**A target mean nearest-neighbour distance among crystals that contain carbon**

The target is a mean nearest-neighbour distance of 2.1667 Å, with a tolerance of 0.0300 Å. We compute candidates from 13 crystals that contain carbon one after the other, using PBE in VASP.

For each candidate we already know the mean atomic mass, given below:

| candidate | mean atomic mass (u) |
|---|---|
| TaNbC2 (R-3m) | 74 |
| Si2CN4 (Aea2) | 18 |
| Si4C (C2/m) | 25 |
| Hf2NbCN2 (Imm2) | 82 |
| Hf2Nb4B4C (C2) | 71 |
| V4Al2CO (P-3m1) | 36 |
| Cs3NbAl2C3 (P-62m) | 65 |
| Hf3Ti2NbC6 (C2/m) | 66 |
| Ti4WC5 (R-3m) | 44 |
| Ta3MoC4 (Pm-3m) | 86 |
| HfTa2C3 (Immm) | 96 |
| NaLi3C2O6 (C2/m) | 14 |
| Hf2Ti2CN3 (R-3m) | 63 |

The choice follows a trend seen in earlier results for crystals that contain carbon. Those with a higher mean atomic mass mostly also have a larger mean nearest-neighbour distance.

The search opens with Cs3NbAl2C3. Its mean nearest-neighbour distance is 2.5550 Å. Since the result is too high, we go to a lower mean atomic mass: Si4C, at 25 u, gives 2.1372 Å. With its value inside the tolerance around the target of 2.1667 Å, this crystal completes the search after two runs.